## Looking through crystals that contain aluminium for the required effective hole mass

This search covers 11 crystals that contain aluminium. The target is an effective hole mass of 0.27 mₑ, with a tolerance of 0.02 mₑ, and I calculate the candidates singly with LDA in CP2K 2026.2. All structures were relaxed beforehand with PBEsol, and I kept them fixed for the calculations reported here. The table below gives the band gap of each candidate, as known from earlier calculations.

| candidate | structure | band gap (eV) |
|---|---|---|
| Al2Ga3InN6 | R3 | 2.031 |
| Sc3Al2N5 | C2/m | 0.444 |
| Al3GaB2N6 | P31m | 3.914 |
| Al2GaIn2P5 | R3m | 0.922 |
| YAlGaN3 | Imm2 | 1.496 |
| Sc2AlInSe6 | R3 | 0.607 |
| Ga3AlN4 | Pm | 2.404 |
| Y3Al2InN6 | Cm | 1.409 |
| ScAl2BiO6 | P4_2/mcm | 2.295 |
| YSc2Al2N5 | C2/m | 0.520 |
| Al3SbAs2 | P3m1 | 0.355 |

Among crystals that contain aluminium, earlier results show that a larger band gap mostly goes with a larger effective hole mass. I let this guide which candidate to try.

I started with YSc2Al2N5. Its effective hole mass comes out as 0.42 mₑ. Since the result is too high, I moved to Al3SbAs2, whose band gap is smaller at 0.355 eV. The result is 0.27 mₑ. With this result, I have found the crystal I was looking for, after two runs.